So here's the problem: for B6PN5 (Cm), what biaxial strain in the (010) plane gives a volume per atom of 6.937 Å³, to within 0.020 Å³? We'll work it out with r2SCAN calculations in the unnamed plane-wave code. We can only run the calculation at a fixed set of settings, namely -2, -1, 0, +1 and +2 %.

At 0 %, the first calculation comes out at 6.817 Å³. The current value is too low. It is known that stretching a crystal usually gives it more volume. Following that, the next setting is +2 %, with a result of 7.061 Å³. If we draw a straight line through the last two runs, it reaches the target at about +1.0 %. The nearest setting we can use is +1 %, and that gives 6.938 Å³. That is within the tolerance, so the search ends here, after three runs.